## Reaching a chosen volume per atom in Ni2Cu3AgSn2 (Amm2) by adjusting the pressure

For Ni2Cu3AgSn2 (Amm2), the pressure giving a volume per atom of 13.984 Å³ within 0.070 Å³ is sought through PBE calculations in VASP. Within this study, simulations are restricted to 0, 4, 8, 12 and 16 GPa.

A first calculation at 0 GPa returns 14.815 Å³. Because pressure lowers the volume per atom, a result that is too high points to 8 GPa as the next setting. This run gives 13.972 Å³. This lies within the tolerance of the target, so the search ends after two runs. An interpolation between the runs places the exact value of 13.984 Å³ near 7.89 GPa.